The aim here is to find which of 9 crystals that contain gallium has a band gap of 1.7 eV within 0.1 eV, calculating the band gap with r2SCAN+D3(BJ) in GPAW 26.7.0 for one candidate at a time. The geometries were taken from an earlier relaxation with PBEsol. Known values of the mean atomic mass for all candidates are collected in the following table.

| candidate | structure | mean atomic mass (u) |
|---|---|---|
| GaInAs2 | R3m | 83.6 |
| LiGa2AgTe4 | I-4 | 95.6 |
| Ga2O3 | R-3c | 37.5 |
| GaIn2P3 | I-4m2 | 65.4 |
| Ga2In4As5P | C2 | 83.7 |
| Ga3AsP2 | P3m1 | 57.7 |
| GaAlAs2 | Pmc2_1 | 61.6 |
| AlGa2As2P | P3m1 | 57.9 |
| GaInP2 | P3m1 | 61.6 |

For crystals that contain gallium, previous results indicate that the band gap is mostly smaller when the mean atomic mass is higher, and the search made use of this.

Starting with Ga2O3, the calculation yields 3.4 eV.

Since the result lies above the target, the next candidate has a higher mean atomic mass. It is GaIn2P3, at 65.4 u, and it gives 1.3 eV.

The value is too low, which points to a crystal with a lower mean atomic mass, and Ga3AsP2, whose mean atomic mass is 57.7 u, yields 1.7 eV.

The value is close enough to 1.7 eV to identify this crystal as the one sought, after three runs.